For MgTl (CsCl type), which biaxial strain in the (001) plane gives a volume per atom of 24.34 Å³, to within 0.02 Å³? Calculations with PBEsol, run in SIESTA 5.4.2, will tell us. Calculations can only be run at the following settings: -0.75, 0, +0.75 and +1.5 %.

At 0 %, the first calculation gives 24.17 Å³. Our value is too low. It is known that stretching a crystal usually gives it more volume, so the search continues with +1.5 %. This gives 24.40 Å³.

Between 0 % and +1.5 % lies the target, so we run at +0.75 % and get 24.35 Å³. This is within the tolerance, so the search stops here. Interpolated between the runs, the value of exactly 24.34 Å³ lies at about +0.708 %.